For InSb (zinc blende), I need the share of In replaced by Ga that brings the mean nearest-neighbour distance to 2.7063 Å, within 0.0080 Å. The runs use PBEsol in GPAW. I can only run the calculation at 0, 25, 50, 75 and 100 %.

Starting point 0 %. Result: 2.8136 Å. I started at one end of the available settings and the value was too high. Every remaining setting lies on one side. With 25 % the value is 2.7255 Å.

The last step went the right way, only not far enough. At 50 % the result is 2.7023 Å. That meets the target of 2.7063 Å, and I end the search. If interpolated between runs, 2.7063 Å falls at about 45.7 %.